We want to find the biaxial strain in the (0001) plane at which W2C (CdI2 type) has a volume per atom of 12.746 Å³, with a tolerance of 0.020 Å³. To do this, we run MACE-MPA-0 calculations in MACE at several settings. The available settings are -1.6, -0.8, 0, +0.8 and +1.6 %. Any answer therefore has to be one of these values.

At -1.6 %, the starting point, the calculation yields 12.423 Å³.

The result so far is too low. Since stretching a crystal usually gives it more volume, the next setting should lie on the side that corrects this, so we ran 0 %, which gave 12.631 Å³.

Drawing a straight line through the last two results, we expect the target near +0.88 %. We take the closest setting we can, +0.8 %, and get 12.737 Å³.

This result meets the target within the tolerance, so we stopped the search at this point.